Setting thickness of a film with (10-10) faces to obtain a target minimum direct gap for GaAs (wurtzite)

The aim was to find the thickness of a film with (10-10) faces at which the minimum direct gap of GaAs (wurtzite) reached 0.86 eV, within 0.03 eV. Calculations with PBE in the unnamed plane-wave code were used to answer this. The set of settings at which runs could be made was restricted to 7, 10.5, 14 and 17.5 Å.

At 7 Å, the first run gave 1.13 eV. A value that was too high came from the first run, which had used the setting at the end of the range. The search therefore continued with 14 Å on the only side left, and this run gave 0.70 eV. The runs at 7 Å and 14 Å enclosed the target. A run at 10.5 Å, between them, gave 0.88 eV. The tolerance was met at this point, and the search ended.